Here we look for the biaxial strain in its plane at which the band gap of InSbTe2Se (single layer) equals 0.36 eV, within 0.01 eV, based on PBE calculations in GPAW. Runs are available only at the following settings: 0, +1.5, +3 and +6 %.

The search starts at 0 %, which gives 0.58 eV.

A first run at the edge of the range gave too high a value. There is nothing further out to try, so the search moves inward to +3 %, which yields 0.51 eV.

The last step went the right way but not far enough, so the next run goes further, to +6 %. It gives 0.36 eV.

This is close enough to 0.36 eV, so no further runs are needed.

All runs from this section are collected below, in the order in which they were made.

```
strain (%)  band gap (eV)
0                    0.58
3                    0.51
6                    0.36
```